Which of 10 point defects in crystals that contain oxygen has a change in volume per atom of 16.10 %, to within 0.50 %? The change in volume per atom is calculated with CHGNet 0.3.0 in the chgnet package, one candidate at a time.

From earlier calculations, the candidates have the following values of distance to the site's neighbours.

```json
[
  {"candidate": "Ga2PbO4", "crystal structure": "Ama2", "defect": "12.5% Br", "mean distance to neighbours (Å)": 2.802},
  {"candidate": "Li3Al2GaO6", "crystal structure": "C2/m", "defect": "Hg-doped, cell of 36 atoms", "mean distance to neighbours (Å)": 2.222},
  {"candidate": "TiV2MoO10", "crystal structure": "P4mm", "defect": "5% Cl", "mean distance to neighbours (Å)": 2.297},
  {"candidate": "YNbO4", "crystal structure": "P2/c", "defect": "Ti-doped, cell of 24 atoms", "mean distance to neighbours (Å)": 1.900},
  {"candidate": "SiO2", "crystal structure": "rutile", "defect": "12.5% Na", "mean distance to neighbours (Å)": 2.058},
  {"candidate": "FeH4Cl2O2", "crystal structure": "C2/m", "defect": "25% N", "mean distance to neighbours (Å)": 1.024},
  {"candidate": "CaZnO2", "crystal structure": "P3m1", "defect": "16.7% Cl", "mean distance to neighbours (Å)": 2.595},
  {"candidate": "LiNbO3", "crystal structure": "R3c", "defect": "12.5% Ru", "mean distance to neighbours (Å)": 2.144},
  {"candidate": "Hf3TiO8", "crystal structure": "P-43m", "defect": "Cu-doped, cell of 48 atoms", "mean distance to neighbours (Å)": 1.902},
  {"candidate": "SrZrO3", "crystal structure": "cubic perovskite", "defect": "8.33% N", "mean distance to neighbours (Å)": 2.101}
]
```

Among point defects in crystals that contain oxygen, a larger distance to the site's neighbours has mostly gone with a larger change in volume per atom in earlier results. The search uses this as a guide, within point defects in crystals that contain oxygen.

The first candidate is LiNbO3 with 12.5% Ru, with a change in volume per atom of 0.05 %. The result falls short. Choosing a larger distance to the site's neighbours leads to Ga2PbO4 with 12.5% Br (2.802 Å), which gives 16.24 %. The answer is Ga2PbO4 with 12.5% Br, at 16.24 %. Two runs were needed.